The goal is a band gap of 0.75 eV, within 0.01 eV, for CdS (zinc blende). The setting to adjust is the biaxial strain in the (111) plane, and each run uses PBEsol in FLEUR. Structures were not relaxed with the method used here but earlier, with r2SCAN. The settings that can be run are 0, +1, +2 and +3 %, and nothing in between.

A first calculation at 0 % yields 0.95 eV. Since the starting setting was an extreme one and its result came out too high, the search can only move in one direction. Trying +2 % gives 0.81 eV.

The last two runs, joined by a straight line, point to about +2.9 %. At +3 %, the nearest setting available, the result is 0.75 eV. That is close enough to 0.75 eV to lie within the tolerance, so the search stops after three runs.

For reference, here are the runs just described, listed in the order in which they were done.

| strain (%) | band gap (eV) |
|---|---|
| 0 | 0.95 |
| 2 | 0.81 |
| 3 | 0.75 |